### Search for a specified formation energy among crystals of space group Pm

This memo describes a search among 8 crystals of space group Pm for one with a formation energy of -0.268 eV/atom, within 0.050 eV/atom. Candidates are calculated one by one with PBEsol in VASP 6.6.1.

Values of the volume per atom from earlier calculations are available for all candidates and are tabulated below.

| candidate | volume per atom (Å³) |
|---|---|
| Li5In3O4 | 14.32 |
| Si7Sn9 | 27.71 |
| PdPt2IrSi4 | 14.57 |
| Al3Ga2InSb6 | 29.88 |
| GaInAsP | 23.90 |
| GaAgSeO | 18.29 |
| TaW3Mo2B2P2 | 12.85 |
| MgCdSn2O4 | 15.99 |

Within crystals of space group Pm, earlier results show a higher formation energy for most of those with a larger volume per atom. This serves as a guide in choosing among the candidates.

The search begins with Li5In3O4. Its formation energy is calculated as -1.258 eV/atom.

The result lies below the target, so GaInAsP is taken next because of its larger volume per atom of 23.90 Å³. It gives -0.250 eV/atom.

The search is therefore complete, with this crystal as the result after two runs.